Calculations with r2SCAN in the unnamed plane-wave code are used to find which of 12 crystals with the cubic perovskite structure reaches a refractive index of 2.09, within 0.04. We go through the candidates one by one. Before we begin, it helps to see what is known. Earlier calculations give the following minimum direct gaps for the candidates.

```
candidate,minimum direct gap (eV)
RbTaO3,2.99
KTaO3,3.26
RbCdF3,5.62
BaSnO3,2.04
CsCdF3,5.36
BaTiO3,2.28
SnPbO3,3.33
SrTiO3,2.63
TaAgO3,2.67
BaZrO3,3.96
RbMgF3,8.48
CsTaO3,2.27
```

A trend from earlier results guides the choice. Among crystals with the cubic perovskite structure, those whose minimum direct gap is larger mostly have a refractive index that is lower.

We begin with CsTaO3. Its refractive index comes out as 2.39. We are above the target, so the next crystal should have a larger minimum direct gap. BaZrO3 fits, with 3.96 eV, and gives 2.12. This is within the tolerance of the target, so this crystal is the one we were looking for.